Calculations with LDA in CP2K 2026.2 are made for one candidate after another, to find which of 11 films with (100) faces has an ionisation energy of 5.277 eV within 0.100 eV. Structural relaxation had been carried out earlier with PBEsol, not with the method of these calculations. The band gap of every candidate is known from previous calculations and is tabulated as follows.

| candidate | crystal structure | film | band gap (eV) |
|---|---|---|---|
| Ga3Bi2P(100) | Imm2 | 4.2 Å | 0.99 |
| Al2Ga2AsP2Cl3(100) | – | 10 Å, As at the surface | 1.22 |
| Al2GaAs3(100) | I-4m2 | 8.0 Å | 1.06 |
| GeO2(100) | Pbcn | 6.5 Å | 1.81 |
| ZrO2(100) | – | 8 Å, O at the surface | 3.45 |
| AlIn2As3(100) | Imm2 | 6.3 Å | 0.37 |
| Mg4ZnO5(100) | C2/m | 4.3 Å | 0.37 |
| KLaTiO4(100) | P4/nmm | 7.6 Å | 2.87 |
| KLaTi2O6(100) | I-42m | 10.9 Å | 2.35 |
| InAlN2(100) | Pmn2_1 | 9.9 Å | 1.34 |
| Al5As4P(100) | I-4 | 13.4 Å | 0.38 |

Within films with (100) faces, earlier data show that crystals with a larger band gap mostly also have a higher ionisation energy. This is used to direct the search.

The first candidate is InAlN2(100), whose ionisation energy comes out as 5.866 eV.

The value lies above the target. The next candidate has a smaller band gap: Ga3Bi2P(100), at 0.99 eV, which gives 4.914 eV.

Drawing a straight line through the two latest results gives a band gap of about 1.12 eV. Al2GaAs3(100), with 1.06 eV, is closest among those left and yields 5.294 eV.

With the target at 5.277 eV, this result is close enough, and the search concludes with this crystal.